This section shows how the biaxial strain in the (001) plane needed for a strain normal to the plane of -0.52 % in AlP2N3 (C2/m) can be found by calculation. We accept a deviation of 0.10 % and use rev-vdW-DF2 in VASP 6.6.1. It should be kept in mind that runs are possible at -1, -0.5, +0.5 and +1 % and at no other settings.

At -0.5 %, the calculated value is 0.51 %.

The value so far is too high. We know that a crystal that is stretched in a plane usually gets thinner across it, so the next setting to try is +0.5 %. It gives -0.51 %. With this result the target is met within the tolerance. In total the search required two runs.